To find a crystal among 8 crystals of space group P-62m that contain nitrogen with a shear modulus of 171.99 GPa (within 0.90 GPa), candidates were calculated one after another at the PET-MAD-S 1.6 level using UPET. From earlier calculations, the formation energy is available for all candidates. These values are listed below.

| candidate | formation energy (eV/atom) |
|---|---|
| Ta5NbN6 | -1.31 |
| Hf3TiMo2N6 | -1.40 |
| TaN | -1.30 |
| W2MoN3 | -0.28 |
| Ta2WN3 | -1.02 |
| Hf3Ti2MoN6 | -1.68 |
| TaNb4VN6 | -1.35 |
| ZrHf5N6 | -1.92 |

Since earlier results for crystals of space group P-62m that contain nitrogen show that a higher formation energy mostly goes with a lower shear modulus, the candidates are chosen with this in mind.

1. A first calculation for Ta5NbN6 gives 179.44 GPa.
2. With the result above the target, we turned to Ta2WN3, whose formation energy of -1.02 eV/atom is higher, and found 172.14 GPa.

This matches the target of 171.99 GPa within the tolerance, so this crystal is the one in question.